This section searches 9 crystals that contain cadmium for one with a minimum direct gap of 2.103 eV within 0.040 eV. Each candidate's minimum direct gap is calculated in turn with HISS, using the unnamed code. Each structure had already been relaxed with r2SCAN, and these calculations were performed on the resulting geometries.

The candidates, with their previously known mean atomic masses, are these:

```json
[
  {"candidate": "CdAg2SnSe4", "structure": "I-42m", "mean atomic mass (u)": 95.34},
  {"candidate": "Zn2CdHgTe4", "structure": "R3m", "mean atomic mass (u)": 119.27},
  {"candidate": "CdSiP2", "structure": "I-42d", "mean atomic mass (u)": 50.61},
  {"candidate": "ZnCdSe2", "structure": "P3m1", "mean atomic mass (u)": 83.93},
  {"candidate": "MgCdGe2P4", "structure": "I-4", "mean atomic mass (u)": 50.73},
  {"candidate": "Zn2CdHgS4", "structure": "R3m", "mean atomic mass (u)": 71.50},
  {"candidate": "MgCdSi2P4", "structure": "I-4", "mean atomic mass (u)": 39.60},
  {"candidate": "Zn2CdHgSe4", "structure": "R3m", "mean atomic mass (u)": 94.96},
  {"candidate": "CdPb2Te2Se", "structure": "I4/mmm", "mean atomic mass (u)": 143.50}
]
```

Earlier results for crystals that contain cadmium show that those with a higher mean atomic mass mostly have a smaller minimum direct gap, and this guides the choice of candidates.

First to be calculated is MgCdGe2P4, with a minimum direct gap of 2.428 eV. With the value above the target, a candidate with a higher mean atomic mass is needed, and Zn2CdHgS4 (71.50 u) gives 2.078 eV. With this the search is complete after two runs: this is the crystal required.